Among 11 crystals that contain aluminium, the task is to find one with a minimum direct gap of 4.36 eV, within 0.20 eV. Candidates were run with LAK in VASP, one by one. The geometries used here come from an earlier relaxation with PBEsol, not with the method that produced the tabulated values.

We already know the mean atomic mass for all candidates, as shown below.

```
candidate	mean atomic mass (u)
AlCuW2O8 (P2)	48.85
AlGaO3 (Cm)	28.94
TaAlGe2O6 (P4/mmm)	44.92
Lu3AlO6 (Pm)	64.79
YAlO3 (I4/mcm)	32.78
AlGaSbAs (Pm)	73.35
Y2AlIn2N5 (R-3m)	50.45
AlGaIn2Sb4 (R3m)	101.67
Al2AsP (Cm)	39.96
AlIn2SbP2 (P3m1)	73.39
LiHf2AlO6 (Pmm2)	48.69
```

For crystals that contain aluminium, previous calculations suggest a simple rule: where the mean atomic mass is higher, the minimum direct gap is mostly smaller. The next candidate is picked accordingly. A first calculation for LiHf2AlO6 yields a minimum direct gap of 3.33 eV. The value falls short, which points to a crystal with a lower mean atomic mass. Next is YAlO3 (32.78 u), giving 4.37 eV. That settles it. This crystal is the one looked for, after two runs in total.